Screening sheets that contain tellurium for a required ionisation energy

Among 10 sheets that contain tellurium, we want the one whose ionisation energy lies within 0.040 eV of 4.629 eV. We calculate the ionisation energy for one candidate at a time with SCAN, using VASP 6.6.1. Structural relaxation was done separately, with PBE+D3(BJ), ahead of the calculations reported here.

From earlier calculations, the band gap of each candidate is already known:

```
candidate            form  band gap (eV)
Bi2Sb2Te3S3  single layer           0.87
MnBi2Te4         2 layers           0.53
BiSbTeSe2    single layer           1.03
BiSbTe3      single layer           0.89
MnBiSbTe4    single layer           0.59
BiSbTe2Se    single layer           0.89
Sb6Te8S          2 layers           0.45
Sb4Te3Se3        2 layers           0.35
WTeSe            4 layers           0.74
Bi2Te2Se         2 layers           0.57
```

For sheets that contain tellurium, previous results indicate that the ionisation energy mostly rises with the band gap: a larger band gap tends to mean a higher ionisation energy. The choice of candidate follows this trend.

1. We start with BiSbTeSe2. It gives 5.766 eV.
2. Too high. We move to a crystal with a smaller band gap, namely MnBi2Te4 (0.53 eV), which gives 4.614 eV.

That result is within the tolerance, so this crystal is the one sought.